For MgO (P4_2/mnm), the aim is an electron affinity of 2.486 eV, within 0.020 eV, by adjusting the thickness of a film with (100) faces. Each run is calculated with PBE in GPAW. No settings other than 5.6, 8.3, 11.1 and 13.9 Å were accessible to the calculations.

At 13.9 Å, the first run yields 2.519 eV. The first run, at the extreme end of the available settings, gives a value above the target, so only the settings on one side remain. The next is 11.1 Å, which gives 2.479 eV. This falls within the tolerance, which concludes the search.